### Adjusting pressure to reach a target volume per atom in Li2O (antifluorite)

The aim is to find the pressure at which the volume per atom of Li2O (antifluorite) reaches 7.98 Å³, within 0.03 Å³, using SCAN calculations in GPAW 26.7.0. Runs are possible only at the following settings: 0, 2, 4 and 8 GPa.

Starting at 0 GPa, the calculation gives 8.16 Å³.

At present the value is too high. Physics tells us that pressure lowers the volume per atom, so 4 GPa comes next. Its result is 7.84 Å³.

A straight line through the last two runs reaches the target at about 2.2 GPa. The nearest available setting is 2 GPa, which gives 7.99 Å³.

With this result inside the tolerance, no further runs are needed.